This entry searches for the strain along [001] under uniaxial stress at which the density of MgTa2O6 (P4_2/mnm) is 7.628 g/cm³, allowing 0.004 g/cm³. SevenNet-0 calculations in SevenNet supply the values. The calculations can be set up at -1.6, -0.8, 0, +0.8 and +1.6 %, and at no other settings.

First run: at 0 %, the value is 7.583 g/cm³. So far the result is too low. It is known that stretching a crystal usually lowers its density. That points to −0.8 % as the next setting, and it gives 7.605 g/cm³. Linearly, the last two runs point to about −1.64 %. The run at −1.6 %, as close as the settings allow, gives 7.628 g/cm³. With this result inside the tolerance, the search is complete after three runs.